Using r2SCAN+D3(BJ) in VASP, we compute the volume per atom of 13 crystals that contain tungsten one by one until a candidate reaches 18.1 Å³ within 0.3 Å³. The candidates and their known mean atomic mass are as follows.

```json
[
  {"candidate": "VW3S8", "structure": "Pmm2", "mean atomic mass (u)": 71.58},
  {"candidate": "NbReW2S8", "structure": "Pmm2", "mean atomic mass (u)": 75.27},
  {"candidate": "W2Te3Se", "structure": "P2_1/m", "mean atomic mass (u)": 138.24},
  {"candidate": "WSe3", "structure": "P4/mbm", "mean atomic mass (u)": 105.19},
  {"candidate": "WMoSeS3", "structure": "Pm", "mean atomic mass (u)": 75.82},
  {"candidate": "WSeS", "structure": "P6_3mc", "mean atomic mass (u)": 98.29},
  {"candidate": "Ta2W2TeSe7", "structure": "Cm", "mean atomic mass (u)": 117.50},
  {"candidate": "NbW3Se8", "structure": "Pm", "mean atomic mass (u)": 106.35},
  {"candidate": "NbWSe4", "structure": "P-3m1", "mean atomic mass (u)": 98.77},
  {"candidate": "W2Mo2Se7S", "structure": "Pm", "mean atomic mass (u)": 95.37},
  {"candidate": "TaW3S8", "structure": "Pmm2", "mean atomic mass (u)": 82.41},
  {"candidate": "W2Mo2Te5Se3", "structure": "Pm", "mean atomic mass (u)": 119.54},
  {"candidate": "TaWSe3S", "structure": "Pm", "mean atomic mass (u)": 105.63}
]
```

We select candidates using earlier results for crystals that contain tungsten, in which a higher mean atomic mass mostly accompanies a larger volume per atom.

W2Mo2Se7S comes first, with a calculated volume per atom of 20.2 Å³. Since the result is too high, the next candidate has a lower mean atomic mass. TaW3S8 (82.41 u) gives 18.3 Å³. This crystal is therefore the one we look for, and the search ends.